We look for the biaxial strain in the (001) plane that brings the minimum direct gap of Li2TaNbO6 (I4mm) to 1.79 eV, with a tolerance of 0.01 eV, using PBE calculations in PySCF. Before these calculations, all structures were relaxed using PBEsol. The runs are restricted to -0.75, 0, +0.75 and +1.5 %, and no other settings can be used.

Starting at 0 %, we obtain 1.95 eV.

The value is too high. A second run, at +0.75 %, is needed to see which direction helps, and it gives 1.87 eV.

From a straight line through the two most recent points, the target lies near +1.50 %. At +1.5 %, the nearest available setting, the result is 1.79 eV.

This is within the tolerance, so the search stops here.